In this example we had 9 crystals that contain oxygen and wanted to find one with a longitudinal speed of sound of 5.731 km/s, within 0.090 km/s. We calculated the longitudinal speed of sound with MACE-MPA-0 in MACE 0.3.16, one candidate at a time. The mean nearest-neighbour distance of each candidate was already known from earlier calculations. We listed these values in the table below.

| candidate | structure | mean nearest-neighbour distance (Å) |
|---|---|---|
| Ba2TaNbO6 | P4/mmm | 2.2243 |
| RbHf2InO6 | P4/mmm | 2.1675 |
| LaMgNO | P4/mmm | 2.3389 |
| LaLuSc2O6 | P-3m1 | 2.1195 |
| Si2CO6 | C2 | 1.4957 |
| LuInO3 | P3m1 | 2.2001 |
| AlHgNO | Pmma | 1.8726 |
| MgZn4O5 | R-3m | 2.1550 |
| CaMgGe4O10 | P1 | 1.8443 |

We used a trend seen in earlier results for crystals that contain oxygen: those with a larger mean nearest-neighbour distance mostly had a lower longitudinal speed of sound. This guided which candidate we picked.

We started with Ba2TaNbO6. Its longitudinal speed of sound was 5.880 km/s. We were above the target. Following the rule of thumb, we tried LaMgNO, whose mean nearest-neighbour distance of 2.3389 Å is larger. The result was 5.776 km/s. This was the crystal we had been looking for, so the search stopped here.